For NbVBC (R3m), we seek the strain along [0001] under uniaxial stress at which the volume per atom equals 10.680 Å³ within 0.010 Å³, using PBE calculations in GPAW. For reference, the available settings are 0, +1, +2 and +3 %, and no others.

The search starts at 0 %, with a result of 10.604 Å³. A value that is too low calls for a change of setting, and stretching a crystal usually gives it more volume. The next choice is +2 %, with a result of 10.702 Å³.

The target lies between the results at 0 % and +2 %, so the next run is at +1 %, between the two. It gives 10.652 Å³. The search ends without a match. The target of 10.680 Å³ lies between the results for +1 % and +2 %, two neighbouring settings, but neither is within the tolerance. The closest is +2 %, with 10.702 Å³. A straight line between the two results reaches the target at about +1.6 %.

All runs described so far appear in the following table, in the order they were carried out.

\begin{tabular}{lr}
\hline
strain (\%) & volume per atom (Å³) \\
\hline
0 & 10.604 \\
2 & 10.702 \\
1 & 10.652 \\
\hline
\end{tabular}